The aim is to find, among 9 crystals that contain titanium, one with a density of states near the Fermi level of 0.65 states/eV per atom, within 0.02 states/eV per atom. Candidates are calculated one by one with LDA in Elk. The crystal structures had been relaxed beforehand with r2SCAN.

For all candidates, the mean atomic mass is known beforehand:

| candidate | mean atomic mass (u) |
|---|---|
| TiMoCN (P3m1) | 42.46 |
| TiN (P6_3/mmc) | 30.94 |
| TiMo7 (Cmmm) | 89.94 |
| TiAlCuIr (F-43m) | 82.65 |
| Ti4VN5 (R-3m) | 31.24 |
| TiVSi2 (Cmmm) | 38.74 |
| TiH2 (fluorite) | 16.63 |
| TiPt (Pmma) | 121.47 |
| TiAl3 (Cmmm) | 32.20 |

Among crystals that contain titanium, a higher mean atomic mass mostly goes with a higher density of states near the Fermi level, according to earlier results. The search uses this.

1. The search starts with TiH2, which gives 0.58 states/eV per atom.
2. The value is below the target, so TiN comes next. Its mean atomic mass, 30.94 u, is higher, and its result is 0.50 states/eV per atom.
3. Contrary to the rule of thumb, TiN is further from the target than the previous candidate. The mean atomic mass is not the only factor. Since the value is below the target, a candidate with a higher mean atomic mass follows: TiMoCN, at 42.46 u. Result: 0.88 states/eV per atom.
4. The straight line through the last two results reaches the target at a mean atomic mass of about 35.49 u, and TiVSi2 (38.74 u) is closest among those left. It gives 0.65 states/eV per atom.

This is the crystal that was looked for, after four runs.